This example searches among 12 silver-doped crystals that contain tin. The goal is a substitution energy of 0.47 eV, within 0.10 eV. Each run calculates one candidate with PBEsol in VASP 6.6.1. Each candidate's distance to the site's neighbours is known from earlier calculations and is shown in the table.

```
candidate   crystal structure                      defect  mean distance to neighbours (Å)
CuAuSn2                    R3  Ag-doped, cell of 24 atoms                             2.77
Cs4Au7Sn2                R-3m  Ag-doped, cell of 26 atoms                             2.77
CdCu2SnTe4              I-42m  Ag-doped, cell of 32 atoms                             2.72
TiSnO3                   P4mm  Ag-doped, cell of 30 atoms                             2.54
Rh2IrSn                I4/mmm  Ag-doped, cell of 32 atoms                             2.83
SnSiO4                   Cmmm  Ag-doped, cell of 24 atoms                             2.07
Cu2ZnSnSe4              I-42m  Ag-doped, cell of 32 atoms                             2.56
Li2ZnPd4Sn               R-3m  Ag-doped, cell of 32 atoms                             2.71
ZnSnP2                  I-42d  Ag-doped, cell of 32 atoms                             2.42
MgCdSn2P4                 I-4  Ag-doped, cell of 32 atoms                             2.46
Cu2HgSnS4               I-42m  Ag-doped, cell of 32 atoms                             2.48
SnPb                     R-3m  Ag-doped, cell of 32 atoms                             3.28
```

To choose, we look at earlier results for silver-doped crystals that contain tin. There, a lower substitution energy mostly goes with a larger distance to the site's neighbours.

For Ag-doped TiSnO3, the first candidate, we get 2.41 eV. The result lies above the target. So we turn to Ag-doped CuAuSn2, which has a larger distance to the site's neighbours of 2.77 Å. Its value is 0.45 eV. This is the crystal sought. We found it after two runs.